At which biaxial strain in the (001) plane does the mean nearest-neighbour distance of BaI2 (Pnma) come to 3.510 Å, within a tolerance of 0.002 Å? Calculations with PBE, carried out in GPAW 26.7.0, are used to answer this. Runs were possible at 0, +1.5, +3 and +4.5 % only, and the discussion below is confined to these settings.

As a starting point, the calculation at +3 % gives 3.528 Å. This value is above the target, and a single run does not reveal in which direction the setting should change. A second calculation is therefore made at 0 %, giving 3.552 Å. Linear estimation from the two latest runs suggests a setting of about +5.3 %. The nearest available choice, +4.5 %, is calculated next and yields 3.511 Å. This is sufficiently close to the target value of 3.510 Å, and the search ends here.